### Which of the crystals of space group P6_3/mmc reaches a chosen Debye temperature

We look among 13 crystals of space group P6_3/mmc for one whose Debye temperature equals 515.19 K to within 20.00 K. Each candidate in turn receives a PET-OMAD-S calculation in UPET. Earlier calculations give the volume per atom of each candidate, as the following table lists.

```
candidate,volume per atom (Å³)
Ag3As,18.180
ReB2,8.968
TaBeSi,12.679
KCuTe,28.028
Li3Bi,20.595
Ag,16.620
Al3Sn,18.947
LiO,7.978
Li2CuSb,17.655
Ti2Sn,17.674
AlW2N,12.633
Li3P,14.328
Ti3Ga,15.716
```

The choice of the next candidate follows a trend seen in earlier results for crystals of space group P6_3/mmc: a larger volume per atom mostly comes with a lower Debye temperature. We take Ti3Ga first and obtain a Debye temperature of 425.60 K. We are below the target and move to TaBeSi, whose volume per atom of 12.679 Å³ is smaller. This gives 506.13 K. TaBeSi meets the target with 506.13 K, after two runs.